Calculations with r2SCAN+D3(BJ) in VASP are used to find, among 16 crystals of space group I-42m, one whose band gap is 2.22 eV within 0.20 eV. Candidates are taken one at a time.

The following table lists the volume per atom of the candidates, drawn from calculations carried out earlier.

| candidate | volume per atom (Å³) |
|---|---|
| KAg2PS4 | 21.963 |
| LiAg2PS4 | 20.698 |
| Si3GeO8 | 10.664 |
| ZnGa2S4 | 20.335 |
| SiGe3S8 | 21.757 |
| Cu2HgSiTe4 | 27.498 |
| NaAg2PS4 | 21.810 |
| AlPO4 | 11.710 |
| Ag2HgSiTe4 | 30.959 |
| K6ZnCdH10 | 17.391 |
| Si3GeS8 | 21.061 |
| CsAg2PS4 | 23.820 |
| Hg4Te3S | 32.426 |
| Cu2WS4 | 20.904 |
| Hg4Te3Se | 33.429 |
| Au2HgSiTe4 | 30.375 |

For crystals of space group I-42m, previous results indicate that the volume per atom and the band gap tend to move in opposite directions, a larger volume per atom mostly accompanying a smaller band gap. The next candidate is chosen with this in mind.

Beginning with K6ZnCdH10, the result is 4.06 eV. Too high, so the search moves to a larger volume per atom. KAg2PS4, at 21.963 Å³, yields 1.58 eV. On a straight line through the two latest results, the target corresponds to a volume per atom of about 20.783 Å³. Among the remaining candidates LiAg2PS4 is nearest, with 20.698 Å³. Its value is 2.09 eV. The search ends with LiAg2PS4, whose value of 2.09 eV meets the target of 2.22 eV.